Selection of a crystal with a given Young's modulus from a set of crystals of space group R3

Among 11 crystals of space group R3, the one with a Young's modulus of 255.3 GPa, within 7.0 GPa, is sought. The Young's modulus is calculated for one candidate at a time with SevenNet-l3i5 in SevenNet. Earlier calculations provide the formation energy of every candidate, as summarised in the table below.

| candidate | formation energy (eV/atom) |
|---|---|
| ScAl3Ga4O12 | -2.4487 |
| Li2NbAsO6 | -1.9642 |
| Ru8Si7Ge | -0.5967 |
| TiAl9Ni2Pt3 | -0.7337 |
| Hg6Se5S | -0.1949 |
| Ti3InO6 | -2.5215 |
| Li2SnTeO6 | -1.5459 |
| ScAl3O6 | -3.0997 |
| TiCd2SnO6 | -1.8241 |
| LuAl3O6 | -3.1175 |
| VCo3Si4 | -0.5359 |

Earlier results for crystals of space group R3 show that those with a higher formation energy mostly have a lower Young's modulus. This was used to guide the choice of candidates.

1. The calculation for VCo3Si4, chosen as the first candidate, gives 191.9 GPa.
2. A crystal with a lower formation energy is required because the result lies below the target. Li2SnTeO6, with a formation energy of -1.5459 eV/atom, is calculated next and gives 195.1 GPa.
3. This result is too low, so a crystal with a lower formation energy is taken next: Ti3InO6, with a formation energy of -2.5215 eV/atom. It gives 122.1 GPa.
4. Against the expected tendency, Ti3InO6 gives a value further from the target, so the formation energy cannot be the sole criterion. Further calculations are performed. With the result below the target, LuAl3O6 is selected next for its lower formation energy of -3.1175 eV/atom. This yields 258.1 GPa.

This is within the tolerance of the target, 255.3 GPa, and this crystal is therefore identified as the one sought. The search ended after four runs.